This search determines the biaxial strain in the (010) plane that gives W3MoS8 (Pmm2) a mean nearest-neighbour distance of 2.3954 Å within 0.0007 Å. Each run is a CHGNet 0.3.0+D3(BJ) calculation in the chgnet package. Results can be obtained for -3.6, -2.4, -1.2 and 0 %, and for no setting in between or beyond.

The search begins at −2.4 %, which gives 2.3999 Å.
The next run uses −3.6 % and gives 2.3958 Å. It was chosen because the value so far is too high and stretching a crystal usually moves its atoms apart.
With this result the target of 2.3954 Å is met within the tolerance, after two runs in total.